Finding the pressure at which MnGaNi2 (I4/mmm) reaches a given mean nearest-neighbour distance

In this exercise we look for the pressure at which MnGaNi2 (I4/mmm) has a mean nearest-neighbour distance of 2.446 Å, within 0.003 Å. The calculations are done with PBEsol in VASP. In this exercise the calculations can be carried out only at the settings 0, 5, 10 and 15 GPa, so the answer must be chosen from among these values.

Starting at 0 GPa, we find 2.502 Å.

So far the value is too high. Since pressure usually brings the atoms closer together, the next setting should lie on the side that corrects this, and we therefore try 10 GPa, which gives 2.463 Å.

A straight line through the last two runs reaches the target at about 14.4 GPa. The nearest available setting is 15 GPa, and it gives 2.446 Å.

At 15 GPa we obtain 2.446 Å, within the tolerance of the target, and the search is complete after three runs.